This section records a search for the strain along [100] under uniaxial stress at which the volume per atom of Y2Sc4InN7 (Cm) equals 11.873 Å³ to within 0.007 Å³. All runs used LDA in VASP. I can only run the calculation at the following settings: -2.25, -1.5, -0.75 and 0 %.

The first run, at 0 %, gives 12.007 Å³. So far the value is too high. Since stretching a crystal usually gives it more volume, I moved to -0.75 %, which gives 11.961 Å³. A straight line through the two latest runs points to about -2.18 %. The nearest available setting is -2.25 %, where I obtained 11.872 Å³. The result meets the target of 11.873 Å³ within the tolerance, so the search ends after three runs.